We want the ionisation energy of AlN (P6_3/mmc) at 4.906 eV, within 0.020 eV, and need the thickness of a film with (11-20) faces that gets us there. Method: LDA, program: CP2K. The structures used here were relaxed with PBE first. The available settings are limited to 5, 6.6, 8.3 and 9.9 Å, and the answer must be sought among these.

At 5 Å the first run comes out at 5.323 eV. Since the first run already used an extreme setting and its value was too high, the search can only move one way. 6.6 Å is next and gives 5.127 eV. The last step went the right way but not far enough, so we went on to 8.3 Å. It gives 4.981 eV. Good direction, too small a step. Going further to 9.9 Å gives 4.902 eV. This falls within the tolerance of the target, and the search ends after four runs.